### YScAlN3 (P3m1): bulk modulus as controlled by biaxial strain in the (0001) plane

Target: a bulk modulus of 229.3 GPa ± 2.0 GPa for YScAlN3 (P3m1). The setting varied is biaxial strain in the (0001) plane, and each run is a PBEsol calculation in Quantum ESPRESSO 7.5. The available settings are limited to -3, -2, -1 and 0 %.

Starting at 0 %, the value obtained is 202.9 GPa. An undershoot at the very first run, which used the outermost setting, leaves a single direction open. Moving one step in that direction, to −1 %, gives 215.9 GPa. A straight line through the last two runs reaches the target at about −2.0 %. The nearest available setting is −2 %, which gives 229.4 GPa. That lies close enough to 229.3 GPa, and the search stops after three runs.